At what biaxial strain in the (0001) plane does the strain normal to the plane of GaBP2 (R3m) reach -0.240 %, to within 0.050 %? Calculations with PBE in VASP answer the question. Only certain settings are open to the calculations here, namely -1.6, -0.8, +0.8 and +1.6 %.

We begin at -0.8 %, which yields 0.266 %. At this point the value is too high. It is well established that a crystal that is stretched in a plane usually gets thinner across it, so +1.6 % is the sensible next step. It gives -0.515 %. The linear estimate from the two latest runs is about +0.75 %. Running at +0.8 %, the nearest possible setting, gives -0.262 %. This falls within the tolerance of the target, and the search ends after three runs.